To find the crystal among 12 crystals of space group Cc whose band gap is 0.50 eV, within 0.10 eV, the candidates were calculated one by one with VASP 6.6.1 at the SCAN level. These calculations start from crystal structures which had been relaxed with r2SCAN beforehand.

Each candidate is listed below together with its mean atomic mass, which was known in advance.

```json
[
  {"candidate": "AlGa2Sb3", "mean atomic mass (u)": 89},
  {"candidate": "Nb2AsP", "mean atomic mass (u)": 73},
  {"candidate": "SiGeSnSe6", "mean atomic mass (u)": 77},
  {"candidate": "SiGeSnTe6", "mean atomic mass (u)": 109},
  {"candidate": "Ni3IrSi4", "mean atomic mass (u)": 60},
  {"candidate": "GaAl3N4", "mean atomic mass (u)": 26},
  {"candidate": "Al3Sb2As", "mean atomic mass (u)": 67},
  {"candidate": "GaIn3N4", "mean atomic mass (u)": 59},
  {"candidate": "SiGeSnO6", "mean atomic mass (u)": 35},
  {"candidate": "SiC3", "mean atomic mass (u)": 16},
  {"candidate": "Mg2VInO6", "mean atomic mass (u)": 31},
  {"candidate": "SiGeSnS6", "mean atomic mass (u)": 46}
]
```

Since earlier results for crystals of space group Cc show that a higher mean atomic mass generally comes with a smaller band gap, this was used as a guide in the search. The first candidate is SiGeSnSe6, whose band gap comes out as 1.50 eV. The result is too high, which points to a higher mean atomic mass. The next candidate is therefore AlGa2Sb3, with a mean atomic mass of 89 u, and it gives 0.56 eV. Since this result lies within the tolerance, this crystal is the one being looked for, and the search was complete after two runs.